The target is a density of 8.758 g/cm³ for Zn (hcp), with a tolerance of 0.070 g/cm³. We vary the pressure and calculate each setting with PBEsol in GPAW 26.7.0. For this question the available settings are 0, 5, 10, 15 and 20 GPa. Intermediate values cannot be run.

At 0 GPa, the first calculation gives 7.714 g/cm³. The result so far is too low, and pressure raises the density. On that basis the search continues with 5 GPa, which returns 8.100 g/cm³.

Following a straight line through the last two runs leads to roughly 13.5 GPa. The closest available setting, 15 GPa, yields 8.720 g/cm³. Since this is within the tolerance, we stop here.